Among 13 crystals of space group Pmn2_1 that contain nickel, a volume per atom of 14.513 Å³ (tolerance 0.300 Å³) is sought. Each candidate is calculated in turn with PET-OMat-S using UPET. Each candidate's mean atomic mass is available in advance, as listed here.

| candidate | mean atomic mass (u) |
|---|---|
| NiRuSi2 | 54 |
| TiNiGePb | 97 |
| NiAuGe2 | 100 |
| AlNiPdBi | 100 |
| NiIrGe2 | 99 |
| CoNiSi2 | 43 |
| FeNiGe2 | 65 |
| GaNi2As | 66 |
| NiPdSn2 | 101 |
| AlNiPtAs | 89 |
| TiNiSiGe | 52 |
| Fe3NiP2 | 48 |
| InNi2Sb | 88 |

Trend from earlier results, limited to crystals of space group Pmn2_1 that contain nickel: higher mean atomic mass, mostly larger volume per atom. Candidates are picked accordingly.

For TiNiGePb, the first candidate, the volume per atom comes out as 18.683 Å³.

To bring the value down, NiRuSi2 is taken next, with a lower mean atomic mass of 54 u. It gives 12.976 Å³.

The straight line through the last two results reaches the target at a mean atomic mass of about 66 u, and GaNi2As (66 u) is closest among those left. It gives 13.735 Å³.

Since the value is below the target, a candidate with a higher mean atomic mass follows: InNi2Sb, at 88 u. Result: 16.959 Å³.

The search stops here with no match. For the mean atomic mass, the results so far and the search rule give a range of 66 u to 88 u, which contains no untried candidate. In total, four runs were made, and the closest was GaNi2As with 13.735 Å³.